# Matching a wanted density among crystals of space group R3m

Candidate by candidate, PET-MAD-S 1.6+D3(BJ) calculations in UPET test 10 crystals of space group R3m for a density within 0.100 g/cm³ of 4.191 g/cm³.

The following table gives the known mean atomic mass of each candidate.

| candidate | mean atomic mass (u) |
|---|---|
| Zn2CdHgSe4 | 95 |
| Al2AsP | 40 |
| Al3GaSb4 | 80 |
| LuAgPF | 83 |
| AlInP2 | 51 |
| Mo2TeSe2S | 85 |
| Sr2IBrCl2 | 75 |
| Al4GaN5 | 25 |
| MgZn4Se2S3 | 54 |
| KNbS3 | 46 |

Earlier results for crystals of space group R3m show that those with a higher mean atomic mass mostly have a higher density as well. This trend guides the choice of candidates.

1. The first candidate is Mo2TeSe2S, and its density comes out at 6.724 g/cm³.
2. That is too high, so we pick a crystal with a lower mean atomic mass: AlInP2, with 51 u. It gives 3.726 g/cm³.
3. A linear estimate from the last two results points to a mean atomic mass near 56 u. The closest candidate left is MgZn4Se2S3, at 54 u, which yields 4.248 g/cm³.

That matches the target of 4.191 g/cm³, and the search ends after three runs.